## Searching among crystals of two elements for a chosen product of resistivity and mean free path

Calculations with LDA in VASP are made one candidate at a time, to find which of 9 crystals of two elements has a product of resistivity and mean free path of 6.0 ×10⁻¹⁶ Ω m², within 0.1 ×10⁻¹⁶ Ω m². These values rest on structures that had already been relaxed with a different method, PBEsol. Previous calculations supply the Fermi velocity for all of the candidates, collected here.

| candidate | structure | mean Fermi velocity (×10⁵ m/s) |
|---|---|---|
| Cu2Ag | Immm | 10.8 |
| CuMo | P4/mmm | 5.8 |
| CuIr | P4/mmm | 3.5 |
| CuAu | P4/mmm | 10.9 |
| CuRu | WC type | 3.7 |
| TaB2 | P6/mmm | 9.1 |
| MoP | WC type | 6.3 |
| RuMo | WC type | 5.2 |
| Cu2Ru | Immm | 3.7 |

Earlier results for crystals of two elements show that those with a higher Fermi velocity mostly have a larger product of resistivity and mean free path as well, which helps guide the choice.

First up is RuMo, with a result of 5.8 ×10⁻¹⁶ Ω m².

To bring the value up, a crystal with a higher Fermi velocity is chosen: CuMo, at 5.8 ×10⁵ m/s. It gives 6.0 ×10⁻¹⁶ Ω m².

This is the crystal the search was looking for, found after two runs.